At which biaxial strain in the (10-10) plane does the c-axis lattice thermal conductivity at 300 K of B (R-3m) reach 155.7 W/(m K), within 0.4 W/(m K)? This is answered by calculations with PET-OMAD-S in UPET. Within this protocol, a run can be made at each of -2.4, -1.6, -0.8 and 0 %, and at no setting outside this list.

A first calculation at -1.6 % returns 163.0 W/(m K).

The value is too high so far. To learn how it responds, the next run is at -2.4 %, giving 163.8 W/(m K).

This went the wrong way. A run on the opposite side, at -0.8 %, gives 158.7 W/(m K).

From the last two results a linear estimate of +0.14 % follows. The nearest available setting to this is 0 %, which gives 155.6 W/(m K).

The deviation from the target is now within the tolerance. The search therefore ends after four runs.